Which of the crystals of three elements reaches the wanted minimum direct gap

The question here is which of 13 crystals of three elements has a minimum direct gap of 4.658 eV, within 0.200 eV. The minimum direct gap was calculated with QSGW in VASP 6.6.1, for one candidate at a time. All structures were taken from an earlier relaxation with r2SCAN.

The following table gives the known mean atomic mass of each candidate.

| candidate | structure | mean atomic mass (u) |
|---|---|---|
| LiAlS2 | I-42d | 25 |
| NbInPt | half-Heusler | 134 |
| SiGeO4 | I4_1md | 27 |
| TiAl2Ru | F-43m | 51 |
| ZnSnO3 | R-3 | 46 |
| Ca2CdO3 | P-3m1 | 40 |
| ScPO4 | Cmmm | 23 |
| KNbO3 | R3m | 36 |
| YCuO2 | P6_3/mmc | 46 |
| Ti2CN4 | P-3m1 | 23 |
| MgWN2 | P6_3/mmc | 59 |
| ScAsO4 | Cmmm | 31 |
| NbGaPt | half-Heusler | 119 |

The choice is guided by earlier results for crystals of three elements: those with a higher mean atomic mass mostly have a smaller minimum direct gap.

A first calculation for TiAl2Ru gives 0.810 eV.

The result falls short of the target, which points to a crystal with a lower mean atomic mass. For ScPO4, with 23 u, the value is 4.638 eV.

The search is complete: this is the crystal being looked for.